Candidates: 13 crystals that contain phosphorus. Target: a Young's modulus of 63 GPa, within 6 GPa. Method SevenNet-0, code SevenNet, one candidate per run. Previously calculated formation energy for each candidate:

| candidate | structure | formation energy (eV/atom) |
|---|---|---|
| Y3ZnTlP4 | P-43m | -0.757 |
| TaNbWP3 | Amm2 | -0.768 |
| Li2Zn2PN | R3m | -0.316 |
| Y3InP4 | Pm-3m | -1.247 |
| AlIn3P4 | P-43m | -0.319 |
| Y4ZnP4O | P-43m | -1.535 |
| AlIn2As2P | I-4m2 | -0.318 |
| In4Sb2AsP | Pc | -0.141 |
| Th2BiPTe2 | P-4m2 | -1.008 |
| Al2Ga4As3P3 | Cm | -0.452 |
| Al6AsP5 | P-4m2 | -0.624 |
| Ta2NbP3 | Amm2 | -0.907 |
| Al5As3P2 | R3m | -0.553 |

In earlier results for crystals that contain phosphorus, the Young's modulus is mostly lower when the formation energy is higher. This is used to choose the next candidate.

For Y3ZnTlP4, the first candidate, the Young's modulus comes out as 18 GPa. To bring the value up, Th2BiPTe2 is taken next, with a lower formation energy of -1.008 eV/atom. It gives 58 GPa. The target value 63 GPa is met by this crystal, and the search stops.